Pressure at which Li2TaNbO6 (R-3) attains the wanted density

At which pressure does the density of Li2TaNbO6 (R-3) come to 6.024 g/cm³, within 0.020 g/cm³? This is answered by PBE calculations carried out in Quantum ESPRESSO. Runs are restricted to 0, 2, 4 and 8 GPa, and no other settings can be used.

The first run, at 2 GPa, gives 5.955 g/cm³. It is known that pressure raises the density. With the current value too low, 4 GPa was therefore chosen next, and 6.033 g/cm³ was obtained. This is within the tolerance, and the search ends.